Target: a minimum direct gap of 3.86 eV, within 0.10 eV, among 11 crystals that contain silicon. Calculations are PBEsol in VASP 6.6.1, one candidate per run. Earlier calculations give the following mean nearest-neighbour distances for the candidates:

| candidate | structure | mean nearest-neighbour distance (Å) |
|---|---|---|
| Ga2Si2O7 | C2/m | 1.69 |
| Si9Ge | I-4m2 | 2.36 |
| Zr2SiN4 | Imma | 2.00 |
| BeAl2SiAs4 | I-42m | 2.33 |
| SiSnC2 | R3m | 1.95 |
| ZrSiO4 | I4_1/a | 1.74 |
| ZrTi2Si3O12 | P1 | 1.68 |
| VInSi2O8 | I-4m2 | 1.70 |
| ZrSi4C5 | I-4 | 1.92 |
| Si2GeSnO8 | P3 | 1.68 |
| Zr2SiGeO8 | P3m1 | 1.77 |

I go by a trend among crystals that contain silicon: a larger mean nearest-neighbour distance usually comes with a smaller minimum direct gap. I started with ZrSiO4 and got 4.37 eV. To bring the value down I chose Zr2SiGeO8, whose mean nearest-neighbour distance of 1.77 Å is larger. Its result is 3.82 eV. Good enough: this crystal meets the target, and it took two runs.